**Searching among crystals of three elements for a particular effective hole mass**

Among 11 crystals of three elements, I looked for an effective hole mass of 2.79 mₑ to within 0.10 mₑ, calculating one candidate at a time with r2SCAN in the unnamed plane-wave code.

The table below lists the minimum direct gap for every candidate, taken from earlier calculations.

| candidate | minimum direct gap (eV) |
|---|---|
| AlInO3 (R3c) | 3.138 |
| AlAuS2 (I-42d) | 1.274 |
| HfTiO4 (Pmc2_1) | 3.518 |
| Ga5SbAs4 (Imm2) | 0.517 |
| Ag2BiO3 (Pnn2) | 0.973 |
| YSc2N3 (C2/m) | 1.125 |
| Zr3GeO8 (Pmmm) | 1.599 |
| SnSiO4 (Cmmm) | 3.023 |
| Ag3SbS3 (R3c) | 1.742 |
| InAgS2 (I-42d) | 0.819 |
| Ca3SnSe4 (Pmmm) | 1.637 |

Among crystals of three elements, earlier results suggest that a larger minimum direct gap mostly goes with a larger effective hole mass. That gave me a way to choose. I started with InAgS2, which gives 0.36 mₑ. Falling short of the target, I turned to a crystal with a larger minimum direct gap, SnSiO4 at 3.023 eV. It gives 1.37 mₑ. That is too low, so next comes a crystal with a larger minimum direct gap: HfTiO4, with 3.518 eV. It gives 3.74 mₑ. The linear estimate from the last two results is a minimum direct gap of about 3.320 eV. AlInO3, with 3.138 eV, is nearest among those left and gives 2.75 mₑ. This is the crystal I was looking for, and the search ends after four runs.